The question addressed here is what biaxial strain in the (001) plane gives SiGeO4 (P2/c) a mean nearest-neighbour distance of 1.7942 Å, allowing a deviation of 0.0004 Å. It is answered by calculations with PET-OMAD-S in UPET. Runs can be carried out at -1, 0, +1 and +2 % and at no other settings.

The search begins at 0 %, where the result is 1.7892 Å.

The result up to this point is too low. Given that stretching a crystal usually moves its atoms apart, the setting +2 % is taken next, and it gives 1.7939 Å.

This result is close enough to the target, within the stated tolerance, and the search ends at this point.